**Searching crystals of space group Pm-3 for a chosen mean nearest-neighbour distance**

This search goes through 11 crystals of space group Pm-3 to find one with a mean nearest-neighbour distance of 2.4074 Å, within 0.0100 Å. Candidates are calculated one by one with SevenNet-l3i5, using SevenNet 0.13.0.

For every candidate, the mean atomic mass is already known. It is listed in the table below.

```
candidate  mean atomic mass (u)
Ta6InSn                   164.9
V6AlIn                     55.9
Ta6HgSn                   175.6
V6InSn                     67.4
Nb6AlIn                    87.4
V6NiSn                     60.4
Mn6AlIn                    58.9
CoAgMo6                    92.8
AlInMo6                    89.7
V6NiGe                     54.6
Nb6InSn                    98.9
```

Among crystals of space group Pm-3, a higher mean atomic mass mostly goes with a larger mean nearest-neighbour distance, as earlier results show. We use this to choose among the candidates.

The first candidate is V6InSn. Its mean nearest-neighbour distance comes out as 2.5322 Å. This is too high, so the next candidate should have a lower mean atomic mass. We take V6NiGe, whose mean atomic mass is 54.6 u. It gives 2.4074 Å. This result is within the tolerance, so this is the crystal being sought.